# A crystal with a chosen electron affinity among films that contain aluminium

Target: an electron affinity of 4.201 eV, within 0.040 eV. The candidates are 12 films that contain aluminium. Their electron affinity is calculated one by one with PBE in Quantum ESPRESSO 7.5.

Earlier calculations supply the band gap. The table gives it for every candidate.

```json
[
  {"candidate": "ScAl2Ga3N6(10-10)", "crystal structure": "P31m", "film": "14.6 Å", "band gap (eV)": 2.2},
  {"candidate": "Al3Ga2As2P3(100)", "crystal structure": "Imm2", "film": "5.9 Å", "band gap (eV)": 0.5},
  {"candidate": "AlCuSe2(110)", "crystal structure": "I-42d", "film": "10.0 Å", "band gap (eV)": 1.2},
  {"candidate": "AlSb(110)", "crystal structure": "zinc blende", "film": "15.4 Å", "band gap (eV)": 0.6},
  {"candidate": "Al2In2SbP3(11-20)", "crystal structure": "–", "film": "8 Å, Sb at the surface", "band gap (eV)": 1.4},
  {"candidate": "Al4GaSb2As3(11-20)", "crystal structure": "R3m", "film": "8.4 Å", "band gap (eV)": 0.9},
  {"candidate": "AlGa2N3(010)", "crystal structure": "Imm2", "film": "19.1 Å", "band gap (eV)": 2.0},
  {"candidate": "ScAlO3(001)", "crystal structure": "Pnma", "film": "9.9 Å", "band gap (eV)": 3.5},
  {"candidate": "Al2GaAsP2(11-20)", "crystal structure": "P3m1", "film": "7.9 Å", "band gap (eV)": 1.3},
  {"candidate": "AlGaAsN(11-20)", "crystal structure": "R3m", "film": "3.5 Å", "band gap (eV)": 2.2},
  {"candidate": "AlGaTlP3(010)", "crystal structure": "Imm2", "film": "8.0 Å", "band gap (eV)": 1.1},
  {"candidate": "Al3Ga2Sb5(11-20)", "crystal structure": "R3m", "film": "4.4 Å", "band gap (eV)": 1.2}
]
```

Earlier results for films that contain aluminium show a trend. Those with a larger band gap mostly have a smaller electron affinity. This guides the choice. The rule applies only to films that contain aluminium. The first candidate is Al2In2SbP3(11-20). Its electron affinity comes out at 3.784 eV. The result is below the target. So a crystal with a smaller band gap comes next: AlSb(110), at 0.6 eV. It yields 4.208 eV. This crystal is the one sought. The search ends.